This section describes a search among 11 crystals that contain silicon for a band gap of 4.076 eV, with a tolerance of 0.100 eV. Calculations are performed with PBE in VASP, one candidate at a time. These calculations were performed on structures that had already been relaxed at the r2SCAN level.

Before the search, the mean atomic mass of each candidate is already available, as shown in the following table.

| candidate | structure | mean atomic mass (u) |
|---|---|---|
| Pd2Pt2SiGe | Cm | 117 |
| Si3Ge11 | Cm | 63 |
| ZrHfTi2Si8 | Amm2 | 49 |
| W2MoSi6 | C222 | 70 |
| Si5Ge | Imm2 | 36 |
| SiGeO4 | Fmmm | 27 |
| Si7Ge | R3m | 34 |
| ZrRuSi | P-62m | 73 |
| SiGeO4 | P2_1/c | 27 |
| Ba6SiGeO10 | I-42m | 60 |
| Hf3Si3N8 | Imm2 | 52 |

Candidates are selected using a trend found in earlier results for crystals that contain silicon: those with a higher mean atomic mass mostly have a smaller band gap. A first calculation is made for Hf3Si3N8, yielding 1.504 eV. A lower mean atomic mass is sought in the next candidate because the last result lies below the target. This leads to SiGeO4 (Fmmm), with 27 u, which gives 4.140 eV. With this result inside the tolerance, the crystal is identified as the one sought, after two runs.